### Searching among crystals that contain hafnium for a chosen band gap

Which of 11 crystals that contain hafnium reaches a band gap of 1.30 eV, within 0.10 eV? To answer this, I computed the band gap of one candidate at a time with PBEsol in Quantum ESPRESSO.

The formation energy of every candidate is known from earlier calculations and is given in the following table.

```
candidate,structure,formation energy (eV/atom)
SrZrHfPbO6,R3m,-2.994
Mg4Hf2SiGeN8,P1,-1.127
BaHf2PbO6,Pmm2,-3.026
HfNb2MoN4,Pmm2,-1.295
HfTiO4,P2_12_12,-3.358
Hf3Nb2O10,I4/mmm,-3.105
HfTi2CN2,P3m1,-1.611
HfZnCdSnO6,R3,-2.084
HfTi2VSi4Ge4,C222,-0.511
HfTiO4,I4_1/amd,-3.302
Zr2HfTiS8,R3m,-1.297
```

I chose candidates using a trend seen in earlier results for crystals that contain hafnium: those with a higher formation energy mostly have a smaller band gap. I began with SrZrHfPbO6 and found a band gap of 3.59 eV. This is too high, so I turned to a crystal with a higher formation energy: Zr2HfTiS8, whose formation energy is −1.297 eV/atom. It gave 0.00 eV. Drawing a straight line through the two most recent points, I expect the target at a formation energy of roughly −1.912 eV/atom. I therefore calculated HfZnCdSnO6, whose formation energy of −2.084 eV/atom is the closest left, and obtained 2.21 eV. A linear estimate from the last two results places the target near a formation energy of −1.760 eV/atom. The nearest remaining candidate is HfTi2CN2, with −1.611 eV/atom, which gave 0.00 eV. After four runs, the search ends without a match. The results so far, together with the rule that guided the search, place the wanted crystal at a formation energy between −2.084 eV/atom and −1.611 eV/atom, yet none of the untried candidates falls in that interval. The closest value I obtained was 2.21 eV, for HfZnCdSnO6.